Which biaxial strain in the (001) plane brings the mean nearest-neighbour distance of Ga2O3 (C2/m) to its target value

Our aim was to locate the biaxial strain in the (001) plane at which Ga2O3 (C2/m) has a mean nearest-neighbour distance of 1.8628 Å, allowing a deviation of 0.0006 Å, and we did this through a series of PBEsol calculations in VASP. The calculations could only be carried out at -2.4, -1.6, -0.8 and 0 %, so the answer has to be read from these settings.

A first run at 0 % yielded 1.8677 Å. The value obtained so far was too high, and since stretching a crystal usually moves its atoms apart, the search moved to -0.8 %, which gave 1.8631 Å. Since this is within the tolerance, the search was complete.